Goal of this workflow: an ionisation energy of 5.695 eV (within 0.004 eV) for ZnSe (wurtzite), reached by adjusting the thickness of a film with (10-10) faces. Each run is an LDA calculation in PySCF. Before these calculations, the crystal structures had been relaxed with PBEsol. You can choose from 3.4, 6.9, 10.3 and 13.8 Å. Other settings cannot be run.

To begin, we calculate at 10.3 Å. The result is 5.703 eV.
That is too high, and one run does not tell us which way to go, so we try 3.4 Å next. It gives 5.814 eV.
The last step went the wrong way, so we turn around and try 13.8 Å, on the other side. It gives 5.694 eV.
This is within the tolerance of the target, so the search stops here.